**Finding the biaxial strain in the (001) plane that gives LiInO2 (I4_1/amd) the wanted density**

The question is at which biaxial strain in the (001) plane the density of LiInO2 (I4_1/amd) reaches 5.74 g/cm³, within 0.01 g/cm³. I answered it with PBE+D3 calculations in SIESTA. Keep in mind that runs are only possible at -1, 0, +1 and +2 %, so the answer has to be one of those settings.

First run: 0 %, giving 5.72 g/cm³. As the value is too low and stretching a crystal usually lowers its density, the search shifts to -1 %. That run gave 5.74 g/cm³. Good enough, as it's inside the tolerance, and the search ends there.